# Which of the crystals that contain phosphorus has the wanted minimum direct gap?

The question here is which of 13 crystals that contain phosphorus reaches a minimum direct gap of 1.580 eV, give or take 0.050 eV. We calculated the minimum direct gap one candidate at a time, using LDA in Elk. The geometries were relaxed first, using PBE, and then kept fixed for these calculations.

The known mean atomic mass values of the candidates are these:

<table>
<tr><th>candidate</th><th>structure</th><th>mean atomic mass (u)</th></tr>
<tr><td>Al3Sb2P</td><td>I-4m2</td><td>59.24</td></tr>
<tr><td>InP</td><td>wurtzite</td><td>72.90</td></tr>
<tr><td>Al2AsP</td><td>P-4m2</td><td>39.96</td></tr>
<tr><td>Ga2InAsP2</td><td>I-4m2</td><td>65.19</td></tr>
<tr><td>GaIn3P4</td><td>P-43m</td><td>67.26</td></tr>
<tr><td>KZnP</td><td>P6_3/mmc</td><td>45.15</td></tr>
<tr><td>GaAlP2</td><td>P-4m2</td><td>39.66</td></tr>
<tr><td>Ga2AsP</td><td>P3m1</td><td>61.34</td></tr>
<tr><td>GaAlP2</td><td>P3m1</td><td>39.66</td></tr>
<tr><td>Ca3PCl3</td><td>Pm-3m</td><td>36.79</td></tr>
<tr><td>Ca3PF3</td><td>Pm-3m</td><td>29.74</td></tr>
<tr><td>Ca3PI3</td><td>Pm-3m</td><td>75.99</td></tr>
<tr><td>GaP</td><td>R-3m</td><td>50.35</td></tr>
</table>

Our choice was guided by earlier results for crystals that contain phosphorus, where those with a higher mean atomic mass mostly have a smaller minimum direct gap.

1. We started with Al3Sb2P, which gives 0.730 eV.
2. This is too low, so next we tried a crystal with a lower mean atomic mass: Ca3PCl3, whose mean atomic mass is 36.79 u. It gives 1.651 eV.
3. This is too high, so next we tried a crystal with a higher mean atomic mass: GaAlP2 (P-4m2), whose mean atomic mass is 39.66 u. It gives 1.562 eV.

This matches 1.580 eV within the tolerance, so the search is over.